For Ta5WC6 (Cmmm), we search for the strain along [001] under uniaxial stress that brings the volume per atom to 11.08 Å³ within 0.01 Å³. Each run is a PBE calculation in GPAW 26.7.0. For this question the available settings are -1.5, -1, -0.5 and 0 %. Intermediate values cannot be run.

At -0.5 %, the first calculation gives 11.04 Å³. The result so far is too low, and stretching a crystal usually gives it more volume. On that basis the search continues with 0 %, which returns 11.08 Å³. This is within the tolerance, so the search ends here.